**Which of the crystals of three elements has the wanted density**

The question is which of 14 crystals of three elements has a density of 5.51 g/cm³, within 0.20 g/cm³. The density is calculated for one candidate at a time with rev-vdW-DF2 in VASP.

The following table gives the known mean atomic mass for every candidate.

\begin{tabular}{lr}
\hline
candidate & mean atomic mass (u) \\
\hline
Pb8Se7S (Pmmm) & 140.15 \\
NbWTe4 (P-6m2) & 131.19 \\
NaAuSe (P4/nmm) & 99.64 \\
ZnPbSe2 (R3m) & 107.63 \\
In2PCl (P-6m2) & 74.02 \\
SiAs2C (Pmn2\_1) & 47.48 \\
Pb2TeSe (P4/nmm) & 155.24 \\
MnIrBr6 (C2/c) & 90.82 \\
LaTiAl4 (P6/mmm) & 49.12 \\
WTeSe (P6\_3mc) & 130.14 \\
WSnTe4 (Pmn2\_1) & 135.49 \\
CuSnS2 (P4mm) & 61.59 \\
MoTeO6 (Amm2) & 39.94 \\
CdPbO2 (P4/nmm) & 87.90 \\
\hline
\end{tabular}

Among crystals of three elements, the mean atomic mass and the density have mostly risen together in earlier results: where the mean atomic mass is higher, the density is usually higher. The search uses this as a guide.

I start with WSnTe4, which gives 7.63 g/cm³.

The result is above the target. I turn to a crystal with a lower mean atomic mass, MnIrBr6 (90.82 u), which gives 5.63 g/cm³.

So this is the crystal that fits the target of 5.51 g/cm³. The search ends after two runs.